### Finding the biaxial strain in the (001) plane that gives InAlN2 (Pmc2_1) a chosen volume per atom

The goal here is to find the biaxial strain in the (001) plane at which InAlN2 (Pmc2_1) has a volume per atom of 13.329 Å³, within 0.030 Å³. We answer this with PET-OMat-S, using UPET. You may choose only among 0, +0.8, +1.6 and +2.4 %, since no other settings can be run.

At 0 %, the first run gives a value of 13.093 Å³.
We know that stretching a crystal usually gives it more volume. With the current value too low, this points to +0.8 % as the next setting, which gives 13.244 Å³.
Following a straight line through the last two points, the target should lie near +1.25 %. So the next run is at +1.6 %, the closest setting, and gives 13.393 Å³.
Neither +0.8 % nor +1.6 % gives a result within the tolerance, although 13.329 Å³ lies between their results and no setting exists between them. Of the two, +1.6 % is closer, with 13.393 Å³. If we draw a straight line between the two results, it meets the target at about +1.26 %.